Goal: among 13 crystals of the WC type, find one with a density of 5.028 g/cm³, within 0.400 g/cm³. Density is calculated one candidate at a time with PBE in VASP.

Available beforehand: mean atomic mass for every candidate.

| candidate | mean atomic mass (u) |
|---|---|
| BaNb | 115.12 |
| BiAs | 141.95 |
| TaSb | 151.35 |
| RuSn | 109.89 |
| TaAs | 127.94 |
| PtP | 113.03 |
| HfW | 181.17 |
| SrO | 51.81 |
| KI | 83.00 |
| PbO | 111.60 |
| GdO | 86.62 |
| AlCo | 42.96 |
| MoGe | 84.29 |

The choice follows a trend seen before in crystals of the WC type. A higher mean atomic mass there mostly means a higher density.

Run 1, BaNb: 6.844 g/cm³. Result too high. Next candidate GdO, mean atomic mass 86.62 u, lower than before. Result 9.359 g/cm³. GdO breaks the rule of thumb. Other factors besides mean atomic mass matter here. Result too high. Next candidate SrO, mean atomic mass 51.81 u, lower than before. Result 4.936 g/cm³. This crystal is the one the search was looking for.